We want the biaxial strain in the (0001) plane that brings the band gap of Na2TaNbO6 (R3) to 2.77 eV, to within 0.01 eV. Calculations with AM05 in VASP are used to find it. The relaxation of the structures was carried out with r2SCAN, before the calculations reported here. The available settings are -1, 0, +1 and +2 %. Calculations at any other setting cannot be requested.

We start at −1 % and obtain 2.84 eV. With the first result too high and the first setting already at the edge of the range, there is only one direction left to search. Running +1 % next gives 2.68 eV. Fitting a straight line to the last two runs places the target at about −0.1 %. We take 0 %, the nearest available setting, which yields 2.77 eV. This meets the target within the tolerance, and the search is complete after three runs.